Task: find the pressure at which the maximum zone-centre phonon frequency without LO shift of Au2S (Pn-3m) reaches 437.69 cm⁻¹, within 1.00 cm⁻¹. Calculations use PBEsol in VASP. Runs are possible at 0, 1, 2 and 4 GPa only.

At 0 GPa, the first calculation gives 409.38 cm⁻¹.

Too low on the first run, which used an end setting. The remaining settings all lie on one side. Next: 2 GPa. Result: 424.09 cm⁻¹.

A linear estimate puts the target near 3.8 GPa. The run at 4 GPa, the nearest available, gives 437.56 cm⁻¹.

The target was 437.69 cm⁻¹. This result is within the tolerance, so the search stops.